# Selecting a crystal with a prescribed volume per atom from crystals of space group P4mm that contain oxygen

The search covers 12 crystals of space group P4mm that contain oxygen and seeks a volume per atom of 13.27 Å³, within 0.20 Å³. The volume per atom of each candidate is calculated separately with optB88-vdW in CP2K.

The following table gives the known mean atomic mass of every candidate.

```
candidate  mean atomic mass (u)
ZnGeSn2O4                  54.9
GeSnO2                     55.8
BaSrTi2O6                  41.7
BaSnO2                     72.0
SrSnO2                     59.6
PbTiO3                     60.6
ZnHgSn2O4                  70.9
ZnCuSn2O4                  53.8
BaTiO3                     46.6
ZrTiPb2O6                  64.9
CaSnO2                     47.7
TiGeO3                     33.7
```

Within crystals of space group P4mm that contain oxygen, earlier results link a higher mean atomic mass to a larger volume per atom in most cases. The candidates are chosen accordingly.

1. The first candidate is TiGeO3, with a volume per atom of 12.95 Å³.
2. To raise the value, the next candidate is BaSrTi2O6, with a higher mean atomic mass of 41.7 u. Its result is 12.75 Å³.
3. Contrary to the rule of thumb, BaSrTi2O6 lies further from the target than the previous candidate. Other factors besides the mean atomic mass evidently matter, and the search goes on. To raise the value, the next candidate is BaTiO3, with a higher mean atomic mass of 46.6 u. Its result is 13.36 Å³.

This crystal fulfils the condition, which concludes the search.